## Setting uniaxial strain along z for a target volume per atom in HgSe (zinc blende)

The question is at which uniaxial strain along z the volume per atom of HgSe (zinc blende) reaches 27.06 Å³, within 0.06 Å³. Calculations with LDA in the unnamed plane-wave code answer it. Runs are available only at the following settings: -3, -2.5, -1.5, -1, 0, +0.5, +1, +1.5, +2 and +3 %.

Run one is at 0 %. It gives 27.86 Å³.

The value so far is too high. It is known that stretching a crystal usually gives it more volume. The next setting is chosen on the side this points to. That setting is −2.5 %. It gives 27.16 Å³.

By a linear estimate, the target lies near −2.86 %. The next run uses −3 %, which is nearest. It gives 27.02 Å³.

This value counts as a match for the target of 27.06 Å³. The search ends here.